For W3Mo2N5 (Cm), we look for the biaxial strain in the (001) plane that gives an in-plane stress of 6.890 GPa (within 0.700 GPa). Calculations with PBEsol in VASP 6.6.1 will tell us. The available settings are -1, -0.5, +0.5 and +1 %. No values in between can be computed here.

First try: -1 %. This gives -6.889 GPa.

We are too low at the moment. Recall that more stretching needs more tensile stress. This points us to -0.5 %, which gives -3.442 GPa.

A linear estimate gives about +1.00 %. We pick +1 %, the closest available setting. The run gives 6.550 GPa.

The result lies within the tolerance. The search is over after three runs.